**Finding the biaxial strain in the (001) plane that gives TiO2 (rutile) a chosen strain normal to the plane**

Task: find the biaxial strain in the (001) plane at which TiO2 (rutile) has a strain normal to the plane of -0.88 %, give or take 0.20 %. Each run uses PBE in Quantum ESPRESSO. Bear in mind that the runs are limited to -3, -1.5, +1.5 and +3 %.

To begin, we take +3 %. This yields -1.61 %. The current value is too low. It is known that a crystal that is stretched in a plane usually gets thinner across it. This points towards -1.5 %, which gives 1.01 %. A straight line through the last two runs reaches the target at about +1.7 %. The nearest setting available is +1.5 %. It gives -0.87 %. That lies within the tolerance. The search is complete after three runs.